### Adjusting the strain along [1-100] under uniaxial stress to set the volume per atom of Nb2CO (R-3m)

Using PBEsol in Quantum ESPRESSO 7.5, we seek the strain along [1-100] under uniaxial stress for which the volume per atom of Nb2CO (R-3m) comes to 11.29 Å³, allowing a tolerance of 0.01 Å³. Runs were possible at -1, 0, +1 and +2 % and at no other settings, which limits the question to these points.

The search opens with a run at −1 %, which gives 11.18 Å³.

The value so far was too low. Because stretching a crystal usually gives it more volume, the next run used +1 %, which gave 11.25 Å³.

A straight line through the last two runs reaches the target at about +2.1 %. The nearest available setting is +2 %, which gives 11.28 Å³.

This meets the target of 11.29 Å³ within the tolerance, and the search stops.